Calculations with optB88-vdW, carried out in CP2K for one candidate after another, are used to find which of 9 sheets that contain molybdenum has a work function of 4.613 eV within 0.100 eV. For every candidate the mean nearest-neighbour distance is already known from earlier calculations. The table below collects these values.

```
candidate,form,mean nearest-neighbour distance (Å)
NbMoTe4,single layer,2.810
NbMoS4,single layer,2.441
ReMoTe4,single layer,2.736
Nb3MoO8,single layer,2.070
WMoTe2Se2,single layer,2.652
NbMoO4,single layer,2.055
NbMoSe4,single layer,2.580
ReMoS4,2 layers,2.406
NbMo3O8,single layer,2.048
```

Previous results for sheets that contain molybdenum indicate that a larger mean nearest-neighbour distance mostly comes with a smaller work function. Candidates are chosen with this in mind.

1. For Nb3MoO8, the first candidate, the calculation gives 7.733 eV.
2. Since the value exceeds the target, the search moves to ReMoTe4, whose mean nearest-neighbour distance of 2.736 Å is larger. Its result is 4.499 eV.
3. A linear estimate from the two latest results places the target near a mean nearest-neighbour distance of 2.713 Å. Among the remaining candidates, WMoTe2Se2 (2.652 Å) is closest, and its result is 4.582 eV.

This crystal is the one sought, and the search ends after three runs.